# Searching crystals that contain scandium for a wanted transverse speed of sound

Among 14 crystals that contain scandium, the one with a transverse speed of sound of 3.00 km/s is to be found, to within 0.07 km/s. The candidates are calculated one at a time in Quantum ESPRESSO with PBEsol. From earlier calculations, the mean nearest-neighbour distance is already available for every candidate. These values are shown below.

| candidate | structure | mean nearest-neighbour distance (Å) |
|---|---|---|
| Sc4Ni3PdSb4 | P-43m | 2.63 |
| ScNi2Sn | Heusler | 2.67 |
| Sc3Rh2Ru | P-3m1 | 2.74 |
| Sc3InB | Pm-3m | 2.51 |
| ScInS2 | R3m | 2.69 |
| ScInN2 | I4_1/amd | 2.23 |
| ScAl2InN4 | P-42m | 1.97 |
| ScNiP | half-Heusler | 2.43 |
| YSc2N3 | I4/mmm | 2.21 |
| Sc2SbAs | P4/mmm | 2.81 |
| ScNO4 | I4_1/amd | 1.50 |
| LaScO3 | P-6m2 | 2.21 |
| ScAlAu2 | Heusler | 2.82 |
| ScAl2InO6 | R3 | 1.92 |

From earlier results it is known that, for crystals that contain scandium, the transverse speed of sound is mostly lower when the mean nearest-neighbour distance is larger. This rule, which is limited to crystals that contain scandium, is followed here.

The calculation is first made for Sc3InB, giving 3.63 km/s.

The value is too high. The next candidate is therefore Sc3Rh2Ru, whose mean nearest-neighbour distance of 2.74 Å is larger, and 3.02 km/s is found for it.

This result lies within the tolerance, and the search among the crystals is stopped here after two runs.